Which of 12 films that contain rubidium has an ionisation energy of 8.5 eV, within a tolerance of 0.2 eV? To answer this, the ionisation energy of individual candidates is calculated in turn with r2SCAN in VASP.

For each candidate, the band gap has been determined in previous calculations, as summarised in the table below.

| candidate | crystal structure | film | band gap (eV) |
|---|---|---|---|
| RbBr(110) | rock salt | 9.9 Å | 4.5 |
| RbSrCO3F(11-20) | P-6m2 | 5.3 Å | 4.2 |
| Rb2SiF6(110) | Fm-3m | 12.2 Å | 7.7 |
| Rb2PdCl6(111) | Fm-3m | 11.4 Å | 1.6 |
| Rb2Se(110) | antifluorite | 5.7 Å | 2.0 |
| RbInTe2(101) | I4/mcm | 5.6 Å | 2.3 |
| RbPb2AsBr2(11-20) | P-6m2 | 8.6 Å | 1.0 |
| Rb2SiI5Br(100) | I4mm | 11.8 Å | 0.7 |
| RbK2Cl3(010) | Immm | 12.7 Å | 5.6 |
| Rb2SnCl6(111) | Fm-3m | 17.5 Å | 3.2 |
| RbNaF2(110) | P4/mmm | 10.6 Å | 5.3 |
| Rb2PtC2(11-20) | P-3m1 | 5.5 Å | 0.7 |

Among films that contain rubidium, a larger band gap has generally been found to accompany a higher ionisation energy in earlier results. The selection of candidates is guided accordingly.

The calculation for RbPb2AsBr2(11-20), taken first, gives 4.2 eV. The result is below the target, which points to a crystal with a larger band gap. For RbNaF2(110), with a band gap of 5.3 eV, the value obtained is 5.8 eV. Since the result falls short of the target, the next candidate is chosen with a larger band gap. This is Rb2SiF6(110), with a band gap of 7.7 eV, and its calculation yields 8.5 eV. This crystal is therefore the one that was sought, and the search ends after three runs.